### Tuning the volume per atom of ZrGe3O8 (C222) by biaxial strain in the (100) plane

The target is a volume per atom of 11.765 Å³ for ZrGe3O8 (C222), with a tolerance of 0.020 Å³. The setting varied is biaxial strain in the (100) plane, and each point is calculated with PBE in SIESTA. Runs are restricted to -3, -2, -1 and 0 %, with no intermediate settings possible.

The first run, at -1 %, gives 12.012 Å³.

The search moves to -2 %, because the value is too high and stretching a crystal usually gives it more volume. The result there is 11.892 Å³.

A linear estimate from the last two points gives about -3.1 %. The closest setting available, -3 %, gives 11.771 Å³.

This is within the tolerance, so the search ends after three runs.